### Determination of the thickness of a film with (11-20) faces that gives ZnSiN2 (P3m1) a specified mean nearest-neighbour distance

The objective is a mean nearest-neighbour distance of 1.7585 Å for ZnSiN2 (P3m1), to within 0.0003 Å, by adjusting the thickness of a film with (11-20) faces. Each run is a MACE-MPA-0+D3(BJ) calculation in MACE. Calculations are available only at the following settings: 4.6, 6.1, 7.7 and 9.2 Å.

At 7.7 Å, the initial run gives 1.7690 Å.

The value is too high, and one run alone does not indicate the direction of change. A second run at 4.6 Å gives 1.7578 Å.

The target falls between the runs at 4.6 Å and 7.7 Å. The next run is therefore placed at 6.1 Å and gives 1.7585 Å.

This is within the tolerance of the target, and the search ends.